Suppose we want the Poisson's ratio of NaCl (rock salt) to be 0.21, give or take 0.01. What share of Cl replaced by H is needed? Calculations with PBE, using Quantum ESPRESSO 7.5, will tell us. Runs are possible at 0, 25, 75 and 100 %, and at no other settings in between or beyond these.

At 100 %, the first run comes out at 0.18. Our first run sat at one end of the range of settings, and the value it gave was too low. The only way forward is towards the other end, so we try 75 % next and obtain 0.21. That is close enough to the target of 0.21, and we can stop.